Finding a crystal with a wanted effective electron mass among crystals of space group C2

This search goes through 9 crystals of space group C2 to find one with an effective electron mass of 0.657 mₑ, within 0.060 mₑ. The effective electron mass is calculated with PBE in GPAW 26.7.0, one candidate at a time. The table below collects the band gap for all candidates, known from earlier calculations.

| candidate | band gap (eV) |
|---|---|
| SrZrAl6O12 | 3.217 |
| Zr3Si3N8 | 1.626 |
| CdSi2SnO7 | 2.615 |
| CdSi2PbO7 | 1.123 |
| BiSbTe3 | 0.345 |
| Si4GeSn2CO16 | 3.155 |
| ScAlSi2O7 | 4.564 |
| CdSi2GeO7 | 2.841 |
| Mg2Ge2AsP3 | 1.319 |

Earlier results for crystals of space group C2 show that those with a larger band gap mostly have a larger effective electron mass. We can use this to guide the choice.

First on the list is BiSbTe3, which gives an effective electron mass of 0.294 mₑ.

This is too low, so a crystal with a larger band gap is taken next: CdSi2PbO7, with 1.123 eV. It gives 0.362 mₑ.

Using a straight line through the two latest results, the estimate is a band gap of about 4.498 eV. Of the candidates left, ScAlSi2O7 (4.564 eV) is closest, and its result is 1.847 mₑ.

Next, we draw a straight line through the last two results. It meets the target near a band gap of 1.807 eV, so we take Zr3Si3N8, the closest remaining candidate at 1.626 eV, and get 0.716 mₑ.

This is the crystal we were looking for, so the search is finished.